**Search over pressure for a chosen density of states near the Fermi level in Ba6InAg (P-6m2)**

Aim: find the pressure at which Ba6InAg (P-6m2) has a density of states near the Fermi level of 1.362 states/eV per atom, within 0.005 states/eV per atom. Calculations with PBEsol in VASP 6.6.1. Available settings for the runs: 0, 0.5, 1 and 1.5 GPa. No other values can be run.

Initial setting 0.5 GPa. Result: 1.394 states/eV per atom. The value is above the target, and the direction is not yet known. Second run at 1 GPa gives 1.362 states/eV per atom. The target was 1.362 states/eV per atom, and this result is within tolerance. Done.